**Fe (hcp): adjusting biaxial strain in the (0001) plane to reach a target density**

This search concerns Fe (hcp): which biaxial strain in the (0001) plane gives a density of 9.23 g/cm³, within 0.01 g/cm³? Each run is a PET-MAD-S 1.6 calculation in UPET 0.3.1. We can only run the calculations at 0, +0.5, +1 and +1.5 %.

Run one is at 0 %. It gives 9.43 g/cm³. So far the result is too high. We know that stretching a crystal usually lowers its density, so the next run uses +0.5 %. It gives 9.36 g/cm³. From the last two runs, a linear estimate points to +1.43 %. Rounding to the nearest available setting, we run at +1.5 % and obtain 9.22 g/cm³. That is within the tolerance, and the search ends after three runs.